Among 8 crystals that contain tantalum, one with a density of states near the Fermi level of 0.324 states/eV per atom is wanted. Results within 0.010 states/eV per atom count as a match. The density of states near the Fermi level comes from r2SCAN calculations in VASP 6.6.1, done for one candidate after another. For each candidate, the mean nearest-neighbour distance is already known from earlier work. The table shows these values.

```
candidate    structure  mean nearest-neighbour distance (Å)
TiTaPb2O6        Fm-3m                                 2.17
TaWMo2C4          P3m1                                 2.20
Ta2W2CN3          Imm2                                 2.20
TaRh6W          P4/mmm                                 2.71
HfTaRu4Si4      P4/mmm                                 2.46
Ta2Nb3C2N3        Amm2                                 2.23
Ta3Si4Ge2         Fmm2                                 2.69
TaPd3       Cu3Au type                                 2.79
```

Earlier results for crystals that contain tantalum show a trend. Those with a larger mean nearest-neighbour distance mostly have a higher density of states near the Fermi level. We use this to guide the choice. The first candidate is HfTaRu4Si4. Its density of states near the Fermi level comes out as 0.473 states/eV per atom. This is too high. The next choice is Ta2Nb3C2N3, which has a smaller mean nearest-neighbour distance of 2.23 Å. Its result is 0.483 states/eV per atom. For Ta2Nb3C2N3, the value went further from the target. This does not fit the rule of thumb. The mean nearest-neighbour distance alone does not decide the result. I continued the search. Since the value is too high, the search moves to a smaller mean nearest-neighbour distance. The next candidate is TaWMo2C4, with 2.20 Å. It gives 0.327 states/eV per atom. The result lies within the tolerance. This crystal is the answer, found after three runs.